Which of these 11 crystals that contain ruthenium has a maximum zone-centre phonon frequency without LO shift of 209 cm⁻¹, within 20 cm⁻¹? The maximum zone-centre phonon frequency without LO shift is calculated with SevenNet-l3i5 in SevenNet 0.13.0, one candidate at a time.

For each candidate, the volume per atom is known from earlier calculations:

\begin{tabular}{lr}
\hline
candidate & volume per atom (Å³) \\
\hline
LaRu3SiGe (P6\_3/mmc) & 17.465 \\
Hf2NiRu (Heusler) & 16.748 \\
RhRu3 (Pmmn) & 13.950 \\
CoNiPtRu (Pmmm) & 12.795 \\
NbCo3Ru3Mo (Pm) & 13.340 \\
Cu3Ru2 (R-3m) & 13.021 \\
La2AlRuO6 (R-3) & 11.978 \\
FeRu2Sn (Heusler) & 14.757 \\
Ru6GePb (P-6m2) & 15.200 \\
BaCaRuBO6 (F-43m) & 10.966 \\
KRu2BiO6 (P4/mmm) & 12.499 \\
\hline
\end{tabular}

Among crystals that contain ruthenium, a larger volume per atom has mostly gone with a lower maximum zone-centre phonon frequency without LO shift in earlier results. That is a useful guide for picking the next candidate. First up is RhRu3, with a result of 230 cm⁻¹. That is above the target. Next comes FeRu2Sn, with a larger volume per atom of 14.757 Å³, and it gives 214 cm⁻¹. FeRu2Sn meets the target with 214 cm⁻¹, after two runs in all.